8 crystals of space group P3m1 are candidates. Goal: Young's modulus 174.5 GPa within 8.0 GPa. The Young's modulus of each is computed in turn with PET-MAD-S 1.6 in UPET. The mean nearest-neighbour distance of each candidate is known from earlier calculations:

| candidate | mean nearest-neighbour distance (Å) |
|---|---|
| Cd3HgTe2S2 | 2.63 |
| Al2GaSbP2 | 2.41 |
| Zn8Se3S5 | 2.36 |
| Ti3Al2WC2 | 2.28 |
| Al2GaBAs4 | 2.31 |
| Zn2AsI | 2.48 |
| Al6PN5 | 1.92 |
| Mg3Hg3Te4Se2 | 2.73 |

Among crystals of space group P3m1, a larger mean nearest-neighbour distance mostly goes with a lower Young's modulus, according to earlier results. The search uses this.

Cd3HgTe2S2 is calculated first: 31.1 GPa.

Below target. Al2GaBAs4, whose mean nearest-neighbour distance is smaller at 2.31 Å, gives 121.0 GPa.

The value is too low. Ti3Al2WC2, with a smaller mean nearest-neighbour distance of 2.28 Å, comes next and gives 277.0 GPa.

The search ended without a match. The results so far and the search rule place the wanted mean nearest-neighbour distance between 2.28 Å and 2.31 Å. No untried candidate falls in that range. The closest result was for Al2GaBAs4, at 121.0 GPa.